At which biaxial strain in the (001) plane does IrMoGe2 (P2_1) have a density of 12.13 g/cm³, within 0.01 g/cm³? Calculations with PBEsol in GPAW 26.7.0 provide the answer. Runs exist for -2.4, -1.6, -0.8 and 0 % and for no other settings, so the question has to be answered on this grid.

The search begins at -1.6 %, where the value is 12.16 g/cm³. Our current result is too high. We know from physics that stretching a crystal usually lowers its density. This points to 0 % as the next setting, and the calculation gives 12.10 g/cm³. From a straight line through the two latest points, the target should lie near -0.80 %. The closest setting available, -0.8 %, yields 12.13 g/cm³. With this value inside the tolerance, the search is complete after three runs.